The search for a specified net spin moment per atom among crystals that contain carbon

Using PBE in SIESTA 5.4.2, we calculate the net spin moment per atom of one candidate after another from 10 crystals that contain carbon until one comes within 0.020 μB of 0.169 μB. Before these calculations, the structures were relaxed with PBEsol.

Each candidate's density of states near the Fermi level, known from earlier work of this kind, is given in the table that follows.

```
candidate    structure  DOS within 0.2 eV of the Fermi level (states/eV per atom)
Ti2Sn2Pb3C3       P3m1                                                       0.73
Mn3In2Re3C2      P-4m2                                                       0.74
Ti4Fe2CN         P-3m1                                                       0.59
TiVCN             P3m1                                                       0.76
TiTa2CN2         P-6m2                                                       0.48
Fe2CS           Pmc2_1                                                       0.45
Nb2CrCN2          Immm                                                       0.51
Fe2C              Pnnm                                                       0.77
MnCrB7C             Pm                                                       0.28
Hf4CrCN4           R3m                                                       0.25
```

Within crystals that contain carbon, earlier calculations suggest that a higher density of states near the Fermi level usually comes with a larger net spin moment per atom. That tendency guides which candidate is tried next.

The first candidate is MnCrB7C, whose net spin moment per atom comes out as 0.051 μB. The result is below the target. We therefore move to a higher density of states near the Fermi level and take Fe2CS (0.45 states/eV per atom), which gives 0.184 μB. This is the crystal that was sought, so the search stops after two runs.